Among 9 crystals that contain mercury, one is to be found whose minimum direct gap equals 0.470 eV within a tolerance of 0.030 eV. The candidates are calculated one after another, with LDA in Quantum ESPRESSO.

The following table gives the known mean atomic mass of every candidate.

\begin{tabular}{lrr}
\hline
candidate & structure & mean atomic mass (u) \\
\hline
BeHgS2 & R3m & 68 \\
Cd2HgF6 & Immm & 60 \\
Cd3HgTe4 & P-43m & 131 \\
MgHgS2 & R3m & 72 \\
HgF2 & fluorite & 80 \\
MgZn4HgS6 & R3m & 57 \\
Zn2HgS3 & P3m1 & 71 \\
Mg2CdHg2Te5 & I-4m2 & 120 \\
Cd3HgTe4 & P-4m2 & 131 \\
\hline
\end{tabular}

For crystals that contain mercury, earlier results indicate that the minimum direct gap is mostly smaller where the mean atomic mass is higher. This trend is used in choosing the next candidate.

For MgHgS2, taken first, the minimum direct gap comes out as 0.621 eV. The value lies above the target. A candidate with a higher mean atomic mass is therefore needed, and HgF2, with 80 u, is calculated, giving 0.574 eV. Since the result exceeds the target, the next candidate should have a higher mean atomic mass. Cd3HgTe4 (P-43m) is chosen (131 u), and 0.175 eV is obtained. Since the result falls short of the target, the next candidate should have a lower mean atomic mass. Mg2CdHg2Te5 is chosen (120 u), and 0.465 eV is obtained. This crystal is therefore the one sought, and the search is ended.